### Finding the share of As replaced by P at which AlAsO4 (I-4) has a given mean nearest-neighbour distance

Find the share of As replaced by P for which the mean nearest-neighbour distance of AlAsO4 (I-4) equals 1.7269 Å, within 0.0070 Å. The calculations use PBE and run in Quantum ESPRESSO 7.5. Only the following settings can be computed: 0, 25, 50, 75 and 100 %.

First, a run at 25 %. This gives 1.6873 Å. The value falls short of the target. A second point is needed to see the trend. At 75 % we get 1.6139 Å. Wrong direction. Next is 0 %, on the other side, which gives 1.7252 Å. That is within the tolerance, and no further run is needed.